### Finding the share of Nb replaced by As that gives Nb (bcc) a wanted density of states near the Fermi level

We determine the share of Nb replaced by As for which the density of states near the Fermi level of Nb (bcc) equals 1.247 states/eV per atom within 0.040 states/eV per atom, and we do so by running HSE06 calculations in the unnamed code. The calculations use crystal structures that we relax beforehand with r2SCAN. For this question, the available settings are 0, 3.12, 6.25 and 12.5 %, and we cannot compute any values in between.

We start at 6.25 % and obtain 0.931 states/eV per atom. The result falls short of the target. To find the direction, we need a second run, and at 3.12 % it gives 1.065 states/eV per atom. We keep the direction of the last step and go further, to 0 %, where we get 1.232 states/eV per atom. Since the value is within the tolerance, the search ends.

To keep track of the steps, the table below sets out every run in the order in which it happens.

| share replaced (%) | DOS within 0.4 eV of the Fermi level (states/eV per atom) |
|---|---|
| 6.25 | 0.931 |
| 3.12 | 1.065 |
| 0 | 1.232 |